In-plane stress of Sr2TiRuO6 (P4/mbm) as a function of biaxial strain in the (001) plane

Target: in-plane stress of Sr2TiRuO6 (P4/mbm) at −2.93 GPa ± 0.50 GPa. Variable: biaxial strain in the (001) plane. Method SevenNet-l3i5, program SevenNet. Runs are available only at -2, -1, +1 and +2 %.

The first calculation, at +2 %, gives 5.25 GPa. −1 % was chosen next because more stretching needs more tensile stress and the value so far is too high. It gives −2.71 GPa. That meets the tolerance. No further runs needed.